**The biaxial strain in the (0001) plane that gives LiAuF6 (R-3) a chosen volume per atom**

At what biaxial strain in the (0001) plane does LiAuF6 (R-3) have a volume per atom of 12.147 Å³, within 0.030 Å³? r2SCAN runs in the unnamed plane-wave code are used to find out. The available settings are -1.6, -0.8, 0, +0.8 and +1.6 %, and nothing in between can be run.

The first run, at -1.6 %, gives 11.880 Å³.

Because stretching a crystal usually gives it more volume, a value that is too low calls for a move toward -0.8 %. There the result is 12.005 Å³.

The last two results, joined by a straight line, point to about +0.11 %. At 0 %, the closest setting, the value is 12.130 Å³.

This lies within the tolerance. Done in three runs.